Which of the crystals of space group I-4m2 has the wanted minimum direct gap

Which of 13 crystals of space group I-4m2 has a minimum direct gap of 0.9 eV, within 0.1 eV? The minimum direct gap is calculated for one candidate at a time with LAK in VASP. The structures were relaxed with PBEsol before these calculations.

The candidates and their known mean atomic mass are as follows:

| candidate | mean atomic mass (u) |
|---|---|
| Zn2HgSe2S | 87 |
| GaIn2As3 | 87 |
| Mg2CdS3 | 43 |
| Ga2InAs3 | 80 |
| HfTiO4 | 48 |
| Si5Ge | 36 |
| AlIn2P3 | 58 |
| Al2InSb3 | 89 |
| Al2InP3 | 44 |
| Zn7Se2S5 | 55 |
| Al2InAs3 | 66 |
| GaIn2Sb3 | 111 |
| Al5Sb3As2 | 65 |

In crystals of space group I-4m2, mean atomic mass and minimum direct gap mostly move in opposite directions, according to earlier results. So a higher mean atomic mass points to a smaller minimum direct gap. This guides the choice.

Al2InP3 goes first and gives 2.5 eV. The result lies above the target. Next is Ga2InAs3, with a higher mean atomic mass of 80 u. It gives 1.0 eV. This is the crystal that was sought. The search ends.